## TaCr2 (P6_3/mmc): choice of share of Ta replaced by Nb for a target density

This entry looks for the share of Ta replaced by Nb at which TaCr2 (P6_3/mmc) has a density of 7.9 g/cm³, within 0.2 g/cm³. The runs use r2SCAN in the unnamed plane-wave code. No setting other than 0, 25, 50, 75 and 100 % is open for a run.

The first calculation is done at 0 %. It gives 11.5 g/cm³. The first run sat at the edge of the available settings. It came out too high. Settings on only one side are left to try. The run with 25 % gives 10.6 g/cm³. A linear estimate from the last two runs puts the target near 100 %. The run is made at 100 %, the closest available setting. The result is 7.9 g/cm³. The search ends here, after three runs. The result is within the tolerance.